The task is to find, among 14 crystals of space group R3m, one with a maximum zone-centre phonon frequency without LO shift of 250.4 cm⁻¹, give or take 30.0 cm⁻¹. Candidates are calculated one by one with PBEsol in VASP 6.6.1. Here are the candidates alongside their volume per atom, as found in earlier calculations.

| candidate | volume per atom (Å³) |
|---|---|
| Zn3CdHgS5 | 21.5 |
| Ga3InP4 | 21.4 |
| B2PN | 8.7 |
| Be3CdSeS3 | 17.1 |
| Ga5Sb3P2 | 25.1 |
| Zn3Cd2SeS4 | 22.0 |
| AlGa2In2Sb5 | 31.2 |
| GaAl3As4 | 22.9 |
| RuWN | 11.5 |
| Ga2CdO4 | 11.9 |
| Zn4CdTe2Se3 | 25.7 |
| AlB4As4N | 13.2 |
| Zn2BeS3 | 17.5 |
| Zn4HgTe5 | 29.2 |

For crystals of space group R3m, past results indicate that the volume per atom and the maximum zone-centre phonon frequency without LO shift tend to move in opposite directions. A larger volume per atom therefore points to a lower maximum zone-centre phonon frequency without LO shift, which informs the next choice. We start with Zn3CdHgS5, which gives 334.3 cm⁻¹. That is too high, so the next candidate should have a larger volume per atom: GaAl3As4, with 22.9 Å³. It gives 376.0 cm⁻¹. The result for GaAl3As4 is further from the target than before, against the rule of thumb, which means the volume per atom does not tell the whole story. The search goes on regardless. Since the value is above the target, a crystal with a larger volume per atom comes next. Zn4CdTe2Se3, whose volume per atom is 25.7 Å³, yields 230.4 cm⁻¹. That settles it: this is the crystal that meets the target of 250.4 cm⁻¹.